### Finding the biaxial strain in the (10-10) plane that gives ScFeGe (P-62m) a chosen density

The aim is to find the biaxial strain in the (10-10) plane at which ScFeGe (P-62m) has a density of 6.065 g/cm³, within 0.008 g/cm³. The runs use PET-OMat-S in UPET 0.3.1. Calculations are available only at -1, -0.5, 0, +0.5 and +1 %.

The search starts at 0 %. This gives 6.002 g/cm³. The result so far was too low. Since stretching a crystal usually lowers its density, the next run used -0.5 %. It gave 6.041 g/cm³.

The last two runs define a straight line. It meets the target at about -0.81 %. The next run is at -1 %, the nearest setting. The result is 6.079 g/cm³. Between the neighbouring settings -1 % and -0.5 %, the result crosses the target of 6.065 g/cm³. Both results remain outside the tolerance. Of the two, -1 % comes closest, with 6.079 g/cm³. By a straight line, the target would be reached at about -0.82 %.